# Matching a wanted band gap within crystals that contain sulfur

There are 9 candidates, all crystals that contain sulfur. The goal is a band gap of 1.723 eV, with a tolerance of 0.030 eV. Calculations use r2SCAN+rVV10 in the unnamed code, one crystal at a time. These calculations start from structures relaxed with HSE06. Below, each candidate appears with its known mean atomic mass.

\begin{tabular}{lr}
\hline
candidate & mean atomic mass (u) \\
\hline
AlGaCd2As2S2 (Pm) & 66.94 \\
Y4Cu4Se3SO4 (I4mm) & 58.92 \\
AlGa3Cd4As4S4 (R3m) & 69.61 \\
AlCdAsS (R3m) & 61.59 \\
Y4Cu4SeS3O4 (I4mm) & 53.06 \\
Al3GaCd4As4S4 (R3m) & 64.26 \\
Y2Cu2SeSO2 (Imma) & 55.99 \\
GaCdAsS (R3m) & 72.28 \\
YCuSO (P4/nmm) & 50.13 \\
\hline
\end{tabular}

The choice is guided by earlier results for crystals that contain sulfur. There, a higher mean atomic mass usually means a smaller band gap. The first candidate is AlCdAsS. Its band gap comes out at 1.679 eV. This undershoots. The search turns to Y4Cu4Se3SO4, whose mean atomic mass is lower at 58.92 u. The result is 1.731 eV. This crystal meets the target of 1.723 eV. The search stops.